For Sc2AlBiO6 (R3), what biaxial strain in the (0001) plane gives a minimum direct gap of 2.826 eV within 0.020 eV? Calculations with PBEsol, done in VASP, will tell us. Keep in mind that the search is limited to the settings -2, -1, 0, +1 and +2 %, because runs can only be carried out at these.

The first run, at 0 %, gives 2.732 eV. The value is below the target. With only one point we cannot yet say in which direction to move, so we try -1 % next and get 2.832 eV.

The value is within the tolerance, which completes the search after two runs. If we interpolate between the runs, the setting for exactly 2.826 eV comes out at about -0.94 %.